**Worked example: which of the crystals that contain gallium has the wanted longitudinal speed of sound**

Problem: which of 9 crystals that contain gallium has a longitudinal speed of sound of 4.2 km/s, within 0.1 km/s? We calculate the longitudinal speed of sound one candidate at a time, with PBEsol in VASP 6.6.1. Earlier calculations give the mean nearest-neighbour distance of each candidate. The table below lists these values.

<table>
<tr><th>candidate</th><th>mean nearest-neighbour distance (Å)</th></tr>
<tr><td>AlGa2AsN2 (Imm2)</td><td>2.0088</td></tr>
<tr><td>ScGa2Cu3O6 (C2/m)</td><td>1.8847</td></tr>
<tr><td>GaB2SbAs2 (I-4m2)</td><td>2.2128</td></tr>
<tr><td>YScGaN3 (P3m1)</td><td>2.2388</td></tr>
<tr><td>Al3GaAs3P (R3m)</td><td>2.4221</td></tr>
<tr><td>GaIn3SbP3 (Pm)</td><td>2.5011</td></tr>
<tr><td>Al3Ga (Cmmm)</td><td>2.8359</td></tr>
<tr><td>GaInCdTe4 (I-4)</td><td>2.6884</td></tr>
<tr><td>KGaS2 (I-42d)</td><td>2.4890</td></tr>
</table>

Earlier results for crystals that contain gallium show a trend. Those with a larger mean nearest-neighbour distance mostly have a lower longitudinal speed of sound. We use this to guide the choice.

The search begins with GaInCdTe4, which gives 3.0 km/s.

Too low. Next comes Al3GaAs3P, with a smaller mean nearest-neighbour distance of 2.4221 Å. It yields 5.9 km/s.

From the last two points, a straight line predicts a mean nearest-neighbour distance of roughly 2.5782 Å. The nearest remaining crystal is GaIn3SbP3, with 2.5011 Å. It yields 4.5 km/s.

Step one is to fix the range. By the search rule and the results so far, the mean nearest-neighbour distance of the wanted crystal lies between 2.5011 Å and 2.6884 Å. Step two is to compare the untried candidates with this range. No candidate falls within it. The closest result stays with GaIn3SbP3, at 4.5 km/s.